This section seeks the biaxial strain in the (001) plane for which Zn4SiGeSn2N8 (P1) attains a minimum direct gap of 3.26 eV, allowing a deviation of 0.01 eV. The minimum direct gap is calculated with PBE0@PBE using GPAW 26.7.0. The crystal structures used in these calculations had previously been relaxed with PBE. Runs were possible at -3, -2, -1 and 0 % only, and the discussion below is confined to these settings.

At 0 %, the initial calculation yields a value of 3.04 eV. With the initial run placed at the end of the range and its result lying below the target, every remaining candidate setting lies on a single side. Of these, -2 % is taken next, and it gives 3.20 eV. A linear estimate based on the last two runs places the target near -2.7 %. The closest setting that can be used is -3 %, and there the result is 3.25 eV. With this result, the target of 3.26 eV is met within the tolerance, and the search concludes after three runs.